This section looks for the strain along [010] under uniaxial stress at which the transverse strain of ZrTiSi4 (Amm2) comes to 0.28 % (to within 0.03 %). The calculations use PET-OMAD-S in UPET. Only the settings -1, -0.5, +0.5 and +1 % are available for calculation.

At -0.5 %, the starting point, the result is 0.14 %. The current value is too low. It is known that a crystal that is stretched in one direction usually shrinks across it, so the appropriate next step is -1 %, for which the value is 0.30 %. The result falls within the tolerance, so no further runs are needed. In all, two runs were made.